Setting the band gap of Ta3NbO10 (Pm) by means of biaxial strain in the (001) plane

The band gap of Ta3NbO10 (Pm) depends on the biaxial strain in the (001) plane. The aim is a value of 2.168 eV, within 0.010 eV. The runs use PBE in CP2K. Before these calculations, all structures were relaxed with PBEsol. Calculations are available only at -1, 0, +1 and +2 %.

The search starts at 0 %. The result is 1.984 eV.

This value is too low. One run does not show which way to go. A second run is therefore made at +2 %. It gives 2.169 eV. The result matches the target of 2.168 eV within the tolerance. No further run is needed.